## W2MoSi6 (C222) and biaxial strain in the (100) plane: a step-by-step search for a wanted minimum optical phonon frequency

Suppose we want the minimum optical phonon frequency of W2MoSi6 (C222) to be 143.39 cm⁻¹, within 0.50 cm⁻¹. At which biaxial strain in the (100) plane does this happen? We find out through calculations with PET-OMat-S, run in UPET. Only -2.4, -1.2, 0, +1.2 and +2.4 % are available as settings for the runs, and any answer must be chosen from among them.

The first run is made at 0 % and gives a value of 142.22 cm⁻¹. That lies below the target, and one run alone cannot tell us the direction. A second run at +1.2 % gives 135.21 cm⁻¹. That change moved the value away from the target. We therefore turn around and try -1.2 %, which gives 143.53 cm⁻¹. That result is close enough to the target, 143.39 cm⁻¹, and the search ends after three runs.